Using MACE-MPA-0 in MACE, we calculate the bulk modulus of 8 crystals that contain germanium one after another until one reaches 81.6 GPa within 5.0 GPa.

For each candidate, the volume per atom is known from earlier calculations and appears in the table below.

```json
[
  {"candidate": "VPdPt2Si2Ge2", "structure": "Pm", "volume per atom (Å³)": 15.572},
  {"candidate": "GeO2", "structure": "P4_2/mnm", "volume per atom (Å³)": 9.728},
  {"candidate": "Ni3PtSi4Ge4", "structure": "I4/mmm", "volume per atom (Å³)": 15.559},
  {"candidate": "Si5Ge4C", "structure": "R3m", "volume per atom (Å³)": 19.560},
  {"candidate": "KLaGeO4", "structure": "P4/nmm", "volume per atom (Å³)": 14.225},
  {"candidate": "BaSrZrGeO6", "structure": "F-43m", "volume per atom (Å³)": 13.305},
  {"candidate": "Co3RuSi3Ge", "structure": "R3", "volume per atom (Å³)": 11.793},
  {"candidate": "Si7Ge8Sn", "structure": "Cm", "volume per atom (Å³)": 22.490}
]
```

Earlier results for crystals that contain germanium show that those with a larger volume per atom mostly have a lower bulk modulus, and this trend guides the choice among the candidates. The search begins with GeO2, which yields 203.9 GPa. The value exceeds the target, and we choose Si5Ge4C, whose volume per atom is larger at 19.560 Å³. It gives 79.0 GPa. This crystal meets the requirement, and no further candidates need checking.